## Crystals of the CsCl type: identification of a crystal with a target density

The task is to find which of 16 crystals of the CsCl type has a density of 3.91 g/cm³, within 0.40 g/cm³. The density is calculated for one candidate at a time with PBE in the unnamed plane-wave code.

The following table lists the candidates with their mean atomic masses, which are known beforehand.

| candidate | mean atomic mass (u) |
|---|---|
| CsAs | 103.9 |
| HfPd | 142.5 |
| RhO | 59.5 |
| AgI | 117.4 |
| LiO | 11.5 |
| CsIn | 123.9 |
| GdRe | 171.7 |
| KI | 83.0 |
| BaTe | 132.5 |
| SiBi | 118.5 |
| MgCr | 38.2 |
| SiN | 21.0 |
| AsN | 44.5 |
| ZnCu | 64.5 |
| NaFe | 39.4 |
| HgTe | 164.1 |

In earlier results for crystals of the CsCl type, mean atomic mass and density mostly increase together. Candidates are chosen accordingly.

For ZnCu, the first candidate, the calculated density is 8.22 g/cm³. Above target. Next is LiO, with a lower mean atomic mass (11.5 u). Result: 2.46 g/cm³. The linear estimate is a mean atomic mass of about 24.8 u. Among the candidates not yet calculated, SiN is closest with 21.0 u. It gives 3.92 g/cm³. The target is reached with SiN (3.92 g/cm³), after three runs.